We have 11 crystals that contain iridium and want one with a density of 10.83 g/cm³, give or take 0.40 g/cm³. The density is obtained from LAK calculations in VASP, for one candidate after another.

For each candidate the mean atomic mass is known in advance, as shown in the following table.

| candidate | structure | mean atomic mass (u) |
|---|---|---|
| IrSn | P6/mmm | 155 |
| NbCo2Ir | Heusler | 101 |
| HfIr3 | Cu3Au type | 189 |
| Al2Ir | P-62m | 82 |
| IrRu | R-3m | 147 |
| NiIrGe2 | Pmc2_1 | 99 |
| IrSi | P2_13 | 110 |
| NbCoIrRu | Pmmm | 111 |
| Ir3Te5Se | Cm | 144 |
| NbIr6Mo | P-6m2 | 168 |
| SrIr2PbO6 | P-6m2 | 78 |

In earlier results for crystals that contain iridium, candidates with a higher mean atomic mass have mostly had a higher density, which points the search in a useful direction.

The first candidate is IrSi, with a density of 13.60 g/cm³.

The value exceeds the target, so we turn to a crystal with a lower mean atomic mass. For Al2Ir, at 82 u, the result is 9.37 g/cm³.

A linear estimate based on the last two results suggests a mean atomic mass of about 92 u. We therefore calculate NiIrGe2, whose mean atomic mass of 99 u is the nearest remaining, and find 10.95 g/cm³.

So this crystal is the answer, matching 10.83 g/cm³ closely enough.